Tuning the volume per atom of PbTiO3 (cubic perovskite) by pressure

This search concerned the pressure needed for PbTiO3 (cubic perovskite) to reach a volume per atom of 11.994 Å³, within 0.040 Å³. The volume per atom was calculated with PBEsol, using VASP 6.6.1. Only the settings 0, 4, 8, 12 and 16 GPa were available for the runs.

The first run, at 16 GPa, gave 11.180 Å³. The result up to this point had been too low. As pressure lowers the volume per atom, 8 GPa lay on the side that should correct this, and it gave 11.550 Å³. A linear estimate from the last two runs put the target at about -1.6 GPa, so the next run was made at the nearest available setting, 0 GPa. It gave 11.997 Å³. Since this fell within the tolerance, the search stopped after three runs.